Using PBE in the unnamed plane-wave code, we look for the pressure at which CoRuSi4 (P4/mmm) reaches a density of 5.8 g/cm³, allowing a deviation of 0.1 g/cm³. The calculations can only be run at the following settings: 0, 4, 8 and 16 GPa.

The search begins at 0 GPa, where the value is 5.4 g/cm³. Our current result is too low. We know from physics that pressure raises the density. This points to 8 GPa as the next setting, and the calculation gives 5.6 g/cm³. From a straight line through the two latest points, the target should lie near 16.0 GPa. The closest setting available, 16 GPa, yields 5.8 g/cm³. With this value inside the tolerance, the search is complete after three runs.